Our aim was to locate the share of Se replaced by S at which In2TeSe (single layer) has a film height of 5.846 Å, allowing a deviation of 0.005 Å, and we did this through a series of MACE-MPA-0+D3(BJ) calculations in MACE 0.3.16. The calculations could only be carried out at 0, 33.3, 66.7 and 100 %, so the answer has to be read from these settings.

Our starting point was 100 %, where the calculation gave 5.885 Å. Since the first result was too high and had come from a setting at the edge of the range, every remaining candidate lay on a single side of it. The search moved to 66.7 %, and this run gave 5.847 Å. Since this is within the tolerance, the search was complete.